Tuning the band gap of Si (diamond) through the biaxial strain in the (001) plane

The aim is to find the biaxial strain in the (001) plane at which the band gap of Si (diamond) equals 1.453 eV to within 0.010 eV. I use PBE0@PBE calculations carried out with GPAW. Before these calculations, I relaxed the crystal structures with a different method, PBEsol. For this question I was limited to -2.4, -1.6, -0.8 and 0 %.

My first run, at 0 %, gives 1.724 eV. My first result, obtained at one limit of the settings, exceeded the target. With only one direction left to explore, I ran -0.8 % next and obtained 1.625 eV. The last two runs, joined by a straight line, put the target at roughly -2.19 %. At -2.4 %, the nearest available setting, I find 1.447 eV. The result agrees with 1.453 eV within the tolerance, which concluded the search. In total I made three runs.